# Finding the biaxial strain in the (001) plane that gives GaTlAsP (Pmm2) a target mean nearest-neighbour distance

For GaTlAsP (Pmm2), the mean nearest-neighbour distance should come to 2.473 Å, within 0.001 Å. Calculations with PBEsol in VASP determine the biaxial strain in the (001) plane needed. Calculations are available only at the following settings: -1.5, -0.75, 0, +0.75 and +1.5 %.

Starting at 0 %, the run gives 2.466 Å. The value so far is too low. Since stretching a crystal usually moves its atoms apart, the next run moves to +1.5 %, which gives 2.480 Å.

Drawing a straight line through the last two results puts the target near +0.75 %. At the nearest setting, +0.75 %, the result is 2.473 Å. This lies within the tolerance of the target, so the search ends after three runs.